At what biaxial strain in the (001) plane does the volume per atom of Ti6AlNi (Pm-3) come to 15.495 Å³, within 0.020 Å³? Calculations with HSE06 in the unnamed code will settle this. The calculations are limited to a fixed set of settings, namely -1, -0.5, 0, +0.5 and +1 %, and no values in between are available.

We begin at 0 % and obtain 15.669 Å³. The value so far is too high. Since stretching a crystal usually gives it more volume, the next setting should lie on the side this indicates, and so we take -1 %, which gives 15.501 Å³. That lies within the tolerance of the target, so the search ends here.